**Solution: tuning the density of BaSrHf2O6 (P4/mmm) through the strain along [001] under uniaxial stress**

Question: for which strain along [001] under uniaxial stress is the density of BaSrHf2O6 (P4/mmm) equal to 8.125 g/cm³, within 0.010 g/cm³? I settle it with calculations at the PBEsol level in VASP. The settings available to me are -2, -1, 0, +1 and +2 %, and nothing in between.

A first run at 0 % yields 8.020 g/cm³. So far the value is too low. From physics, stretching a crystal usually lowers its density. I therefore continue with −1 %, and the result is 8.071 g/cm³. I draw a straight line through the last two results. It meets the target near −2.1 %, so I run at −2 %, the closest setting, and get 8.122 g/cm³. This satisfies the tolerance, so no further run is needed.